Using VASP with PBEsol, I looked for the share of Si replaced by Sn at which the mean nearest-neighbour distance of Si5GeN8 (Pm) came to 1.738 Å, allowing a deviation of 0.010 Å. I was limited to runs at 0, 40, 60, 80 and 100 %, so no intermediate settings were tried.

I started at 40 %, which gave 1.790 Å. Too high, and one point was not enough to know the direction. A second run at 0 % gave 1.742 Å. That was within the tolerance of the target, so the search stopped there.